Crystals that contain lutetium: search by maximum zone-centre phonon frequency without LO shift

The goal is a maximum zone-centre phonon frequency without LO shift of 821 cm⁻¹, within 10 cm⁻¹, among 10 crystals that contain lutetium. We calculate candidates one by one with MACE-MPA-0 in MACE 0.3.16. For each candidate we already know the mean atomic mass, as listed below.

```
candidate  structure  mean atomic mass (u)
LuAuO2      P6_3/mmc                 101.0
LuYSc2O6      P4/mmm                  45.0
Lu4Y2O9           R3                  68.1
Lu2ZnO4       I4/mmm                  68.5
LuSiO           R-3m                  73.0
La2LuAlO6      P-6m2                  57.6
Lu3GaO6           Cm                  69.1
LuTiSO6         P312                  39.0
LuNbC2          R-3m                  73.0
Lu2ScAlO6      P-6m2                  51.8
```

For crystals that contain lutetium, earlier results link a higher mean atomic mass to a lower maximum zone-centre phonon frequency without LO shift in most cases, and we pick candidates accordingly.

The first candidate is LuAuO2, and its maximum zone-centre phonon frequency without LO shift comes out as 663 cm⁻¹.

This is too low, so we move to a crystal with a lower mean atomic mass: LuSiO, with 73.0 u. It gives 458 cm⁻¹.

The result for LuSiO runs against the rule of thumb, so other factors besides the mean atomic mass play a part. Since the value is too low, we try LuYSc2O6, which has a lower mean atomic mass (45.0 u). It gives 827 cm⁻¹.

This is the crystal we look for, and no further candidates are needed.